**The effective hole mass of crystals that contain silicon: a search for a wanted value**

Here we search 13 crystals that contain silicon for an effective hole mass of 0.60 mₑ, allowing 0.06 mₑ. The calculations use r2SCAN in GPAW and treat one candidate at a time.

For reference, we list the minimum direct gap of each candidate. These values come from earlier calculations.

```
candidate,structure,minimum direct gap (eV)
Si11Ge,Pmm2,0.882
Si3Ge5Sn2,Imm2,0.612
TiSi3C4,P-4m2,1.674
HfSi2PbO8,Imm2,2.052
SnSiO4,P2_1/c,2.979
TiSi2C3,P3m1,0.898
Hf2SiSnO8,Imm2,3.313
MgSiAs2,I-42d,1.528
SiGe3O8,C2/m,3.070
SnSiO4,I4_1md,3.316
Mg4SiGeO8,P3m1,4.825
Si2GeSnO8,Cmm2,3.356
MgCu2SiSe4,Pmn2_1,1.344
```

In earlier results for crystals that contain silicon, crystals whose minimum direct gap is larger mostly have an effective hole mass that is larger. This gives us a reasonable order in which to try the candidates.

The calculation for Si3Ge5Sn2 comes first and gives 0.10 mₑ. That lies below the target, so we look for a larger minimum direct gap. The choice is MgCu2SiSe4, whose minimum direct gap is 1.344 eV, and the result is 0.53 mₑ. The last two results give a linear estimate. The target should lie at a minimum direct gap of about 1.463 eV. Among those left, MgSiAs2 is closest at 1.528 eV. It yields 0.26 mₑ. This result for MgSiAs2 lies further from the target, which the rule of thumb did not predict. So the minimum direct gap is only part of the picture, and we carry on. Since the value is too low, the next candidate should have a larger minimum direct gap. We take TiSi3C4, with 1.674 eV, which gives 0.64 mₑ. With this, the target of 0.60 mₑ is met, and the search among the crystals ends.